The question here is at which biaxial strain in the (001) plane the density of Sc5AlN6 (C2/m) reaches 4.042 g/cm³, within 0.010 g/cm³. We answer it with PET-OMat-S calculations in UPET. Keep in mind that calculations can be run only at 0, +1, +2 and +3 %, so the answer has to be one of these settings.

The first run, at 0 %, gives 4.195 g/cm³. The result so far is too high, and stretching a crystal usually lowers its density. On that basis the search continues with +2 %, which returns 4.066 g/cm³. We need to go further in the same direction, and +3 % gives 4.002 g/cm³. No setting reaches the target of 4.042 g/cm³ within the tolerance. The neighbouring settings +2 % and +3 % give results on either side of it, but neither is close enough. The closest is +2 %, with 4.066 g/cm³. A straight line between the two results reaches the target at about +2.4 %.